## Picking one crystal from crystals that contain chlorine by its static permittivity

Using PBEsol in VASP, candidates from 17 crystals that contain chlorine are calculated in turn to find a static permittivity of 9.89, within 0.50. Each candidate and its minimum direct gap, computed earlier:

| candidate | structure | minimum direct gap (eV) |
|---|---|---|
| Li2AgCl3 | Immm | 3.51 |
| LaCl3 | P6_3/m | 4.05 |
| CsClO3 | P2_1/m | 5.50 |
| RbClO4 | P4_2/nmc | 5.56 |
| Ca2AsCl | P3m1 | 1.72 |
| Sr3PCl3 | Pm-3m | 1.47 |
| Cs2BrCl | P4/mmm | 4.64 |
| K5PS4Cl2 | Amm2 | 2.79 |
| YClO | P4/nmm | 4.86 |
| KCl | CsCl type | 5.17 |
| CsKCl2 | R-3m | 4.91 |
| CsCl | zinc blende | 4.76 |
| Na3BrCl2 | P-6m2 | 3.85 |
| CsCl | CsCl type | 5.22 |
| K2SnCl6 | Fm-3m | 2.36 |
| LaCN2Cl | P2_1/m | 3.62 |
| Cs2SnCl6 | Fm-3m | 2.61 |

In crystals that contain chlorine, minimum direct gap is a useful guide, since earlier results mostly pair a larger minimum direct gap with a lower static permittivity.

KCl is calculated first and gives 8.09.

That is below the target, so the next candidate should have a smaller minimum direct gap: Cs2BrCl, whose minimum direct gap is 4.64 eV. It gives 8.96.

The last two results give a linear estimate of about 4.07 eV for the minimum direct gap. Among the remaining crystals LaCl3 is closest, at 4.05 eV. It gives 9.15.

A straight line through the last two results puts the target at a minimum direct gap of about 1.75 eV. Of those left, Ca2AsCl comes nearest (1.72 eV) and gives 9.92.

That matches the target of 9.89 within the tolerance. Search done after four runs.